Target: a mean nearest-neighbour distance of 2.5832 Å, within 0.0009 Å, for HfSeS (single layer). Setting varied: biaxial strain in its plane. Method: PBEsol in Quantum ESPRESSO. Calculations are available only at 0, +0.8, +1.6 and +2.4 %.

Starting at 0 %, the value is 2.5772 Å.

So far the result is too low. Because stretching a crystal usually moves its atoms apart, the search moves to +0.8 %. The result there is 2.5835 Å.

This is within the tolerance, so the search ends.

Between the runs, interpolation gives about +0.762 % for a value of exactly 2.5832 Å.